We want to find the pressure at which the lattice parameter b of Ge6TeSe5 (C2/m) reaches 3.963 Å, within 0.002 Å. To answer this, we run r2SCAN calculations in VASP. The settings open to us are limited to 0, 0.5, 1 and 2 GPa, so only these can be considered.

The first run, at 0.5 GPa, gives 3.974 Å.

We know that pressure usually shortens the lattice parameters. With the current value too high, this points to 1 GPa as the next setting, and the run there gives 3.964 Å. The result is within the tolerance of the target value, so no further runs are needed. In total the search took two runs.